**Tuning In2Ag (I4/mmm) to a set change in volume per atom through the pressure**

The change in volume per atom of In2Ag (I4/mmm) depends on the pressure. Which pressure gives -2.691 %, within 0.200 %? PBE calculations in VASP are used to find out. Runs are available only at 0.5, 1, 1.5 and 2 GPa.

First run: 1 GPa, giving -2.114 %. That is too high. One run does not show which way to go. A second run is made at 0.5 GPa. It gives -1.099 %. The last two runs, joined by a straight line, point to about 1.28 GPa. The closest available setting is 1.5 GPa, which gives -3.057 %. No setting meets the target. The target of -2.691 % lies between the results for 1 GPa and 1.5 GPa, but neither is within the tolerance. The closest is 1.5 GPa, with -3.057 %. A straight line between the two results reaches -2.691 % at about 1.31 GPa.